Which of 14 crystals of three elements has an elastic constant C13 of 49.44 GPa, within 4.00 GPa? Candidates are calculated one after another with MACE-MPA-0 in MACE 0.3.16.

Earlier calculations give the following values of volume per atom for the candidates.

```
candidate  structure  volume per atom (Å³)
GeSiC2          P3m1                 11.46
Ni3Cu3Sn2       R-3m                 13.60
HgPbTe2        P-4m2                 43.25
EuGdO2           R3m                 20.29
WMoB2          I-4m2                 10.47
Al2CuRh2        P3m1                 15.34
NbVC2         P4/mmm                 10.28
LaAlO3          R-3c                 11.17
Ga2BP3          P3m1                 17.68
Ca3TiO5       I4/mcm                 13.65
MgAl2Ga        I-4m2                 17.86
MnCo4Ni3       P-4m2                 11.19
Ta2Co7Mo4        R3m                 12.96
HfNbNi6        P-6m2                 12.67
```

Earlier results for crystals of three elements show that those with a larger volume per atom mostly have a lower elastic constant C13. This is used to guide the choice of candidates.

1. Ta2Co7Mo4 is calculated first, giving 150.18 GPa.
2. The result is too high. EuGdO2, whose volume per atom is larger at 20.29 Å³, follows and gives 49.28 GPa.

With two runs made in total, this crystal is identified as the one sought.